The aim is to set the share of Se replaced by As so that Ge2Se3S (C2) reaches a gap between filled and empty levels of 2.132 eV, to within 0.070 eV. Calculations with r2SCAN in the unnamed plane-wave code are used for this. We can only run the calculations at 0, 4.17, 8.33 and 16.67 %.

At 4.17 %, the starting point, the value is 1.046 eV. That is too low. A second point is needed to see the trend. At 16.67 % the value is 0.630 eV. That took us further from the target. A run on the other side, at 0 %, gives 2.118 eV. The result falls within the tolerance. No further runs are needed.

For reference, the runs are set out below in the order in which they were done.

```
share replaced (%)  gap between filled and empty levels (eV)
4.17                                                   1.046
16.67                                                  0.630
0                                                      2.118
```